HSE06@PBE calculations in GPAW 26.7.0 are used to find at which biaxial strain in the (0001) plane the minimum direct gap of Ge3N4 (P6_3/m) equals 3.7 eV, within 0.1 eV. Structures used here come from an earlier relaxation with PBEsol. The accessible settings are limited to -1.2, 0, +1.2 and +2.4 %, and no intermediate values can be run.

A first run at 0 % yields 3.4 eV.

The result lies below the target, but one run cannot tell which way to move. At +1.2 %, the second run gives 3.1 eV.

From a linear estimate through the last two runs, the target lies near -1.2 %. The run at -1.2 %, the closest available, gives 3.7 eV.

This meets the target of 3.7 eV within the tolerance, and no further runs are needed after three runs.